The task: find one of 11 crystals with the half-Heusler structure whose maximum zone-centre phonon frequency without LO shift is 384.15 cm⁻¹, within 7.00 cm⁻¹. We calculate candidates one by one with PET-OMat-S in UPET 0.3.1. For all candidates the mean atomic mass is known in advance. Here it is:

```
candidate  mean atomic mass (u)
TaIrGe                      149
LiMgAl                       19
NiSiGe                       53
TaIrSn                      164
TaIrSi                      134
LiHgAs                       94
CoSiC                        33
HfNiSn                      119
TiGaAu                      105
RuWSi                       104
MgInSb                       87
```

The choice follows a trend from earlier results for crystals with the half-Heusler structure: a higher mean atomic mass mostly comes with a lower maximum zone-centre phonon frequency without LO shift.

1. Candidate one is TaIrSi. The calculation gives 283.53 cm⁻¹.
2. The value falls short. We choose MgInSb, whose mean atomic mass of 87 u is lower. The calculation yields 130.99 cm⁻¹.
3. The result for MgInSb moves away from the target. This goes against the rule of thumb. So the mean atomic mass is not all that counts. The search goes on. We need a higher value, so we move to a lower mean atomic mass. LiMgAl has 19 u and gives 388.91 cm⁻¹.

This is within the tolerance of the target, and the search stops after three runs.